Value of biaxial strain in the (0001) plane giving a required strain normal to the plane for Ti3Ru7W3 (R3m)

At which biaxial strain in the (0001) plane does the strain normal to the plane of Ti3Ru7W3 (R3m) reach 1.5 %, within 0.3 %? Calculations with PET-OMat-S in UPET answer this. The settings open to calculation are -2.4, -1.2, +1.2 and +2.4 %, and no others.

The search starts at +2.4 %, with a result of -2.4 %. The current value is too low. It is known that a crystal that is stretched in a plane usually gets thinner across it. The next setting is therefore +1.2 %, giving -1.2 %. The last two runs, joined by a straight line, put the target at about -1.5 %. The run at -1.2 %, nearest available, gives 1.4 %. The result is within the tolerance, and the search stops.

For reference, the complete sequence of runs is tabulated below.

| strain (%) | normal strain (%) |
|---|---|
| 2.4 | -2.4 |
| 1.2 | -1.2 |
| -1.2 | 1.4 |